Adjustment of pressure to reach a set volume per atom for Ni3Pt (Cu3Au type)

The question was at which pressure the volume per atom of Ni3Pt (Cu3Au type) would be 11.533 Å³, with a tolerance of 0.020 Å³. It was answered by runs with MEAM in LAMMPS 22 Jul 2025. Only the settings 0, 2, 4, 6 and 8 GPa were open to calculation.

At 2 GPa, the starting point, the result was 11.845 Å³. It was known that pressure lowers the volume per atom. As the value was too high, 6 GPa was chosen next, and it gave 11.638 Å³. A straight line through the last two runs reached the target at about 8.0 GPa. The nearest available setting, 8 GPa, gave 11.542 Å³. The target of 11.533 Å³ was thereby met within the tolerance, and the search ended after three runs.